For Li2SnF6 (P321), the share of Sn replaced by Si is sought that brings the density to 2.926 g/cm³, within 0.050 g/cm³, using PBEsol calculations in the unnamed code. Calculations are available only at 0, 33.3, 66.7 and 100 %.

Starting at 33.3 %, the value is 3.621 g/cm³. The value lies above the target. With one point the direction is unknown, so a second run follows at 66.7 %, giving 3.286 g/cm³. That moved toward the target but fell short, so the search continues to 100 %, which gives 2.914 g/cm³. This matches the target within the tolerance. The search ends here, after three runs.